At which biaxial strain in the (0001) plane does the volume per atom of Ca2BrN (R-3m) reach 20.529 Å³, within 0.030 Å³? rev-vdW-DF2 calculations in VASP 6.6.1 answer this. Calculations are available only at 0, +0.75, +1.5 and +2.25 %.

The first run, at +0.75 %, gives 20.302 Å³. The value so far is too low. Since stretching a crystal usually gives it more volume, the next run uses +1.5 %, which gives 20.526 Å³. This value is close enough to 20.529 Å³, so no further runs are needed. Total: two runs.